We run SevenNet with SevenNet-0 at several values of the biaxial strain in the (001) plane until the volume per atom of ZnCd2WN4 (Pc) lies within 0.020 Å³ of 14.724 Å³. We restrict the calculations to the settings -1.5, -0.75, 0, +0.75 and +1.5 %, since the setup admits no others.

At 0 %, the first calculation yields 14.812 Å³. The current value is too high. Since stretching a crystal usually gives it more volume, the search moves to -0.75 %, which gives 14.712 Å³. The result meets the target of 14.724 Å³ within the tolerance, so the search stops here. Interpolating between the runs, we place exactly 14.724 Å³ at about -0.660 %.